# Crystals that contain bismuth with a desired formation energy

Among 14 crystals that contain bismuth, we seek one with a formation energy of −0.597 eV/atom ± 0.090 eV/atom, computing candidates in turn with MACE-MPA-0 using MACE. Previously calculated volumes per atom of the candidates are given below.

| candidate | structure | volume per atom (Å³) |
|---|---|---|
| Ba2TaBiO6 | Fm-3m | 16.49 |
| BiAsO4 | I-4 | 23.40 |
| NaAg4Bi2 | R-3m | 23.99 |
| AlGaBi2 | Cm | 32.98 |
| Sr2Bi2O5 | P2_1/c | 18.26 |
| Bi2O3 | P-4b2 | 18.87 |
| GaInBi2Se6 | P-6m2 | 29.28 |
| SnPbBiP | R3m | 34.33 |
| Mg2BiCl | R3m | 28.01 |
| In3BiAsP | Pm | 31.78 |
| K2SnBiAsS6 | P3 | 27.75 |
| LaAgBiSb | P4/nmm | 27.92 |
| KBi2 | cubic Laves | 36.83 |
| SrFePbBi | I4/mmm | 28.33 |

The choice is guided by earlier results for crystals that contain bismuth: those with a larger volume per atom mostly have a higher formation energy. First, KBi2 is calculated: −0.278 eV/atom. Too high. A smaller volume per atom is needed, so SnPbBiP (volume per atom 34.33 Å³) is calculated, giving 0.217 eV/atom. The result of SnPbBiP moved away from the target, against the rule of thumb, so the volume per atom is not all that counts. The search continues. To lower the result, the next candidate has a smaller volume per atom: SrFePbBi at 28.33 Å³, yielding −0.045 eV/atom. The result exceeds the target. Next is BiAsO4, with a smaller volume per atom of 23.40 Å³, which yields −1.322 eV/atom. A linear estimate places the target near a volume per atom of 26.20 Å³. The closest remaining candidate, K2SnBiAsS6 at 27.75 Å³, yields −0.616 eV/atom. The search stops here: this is the crystal sought.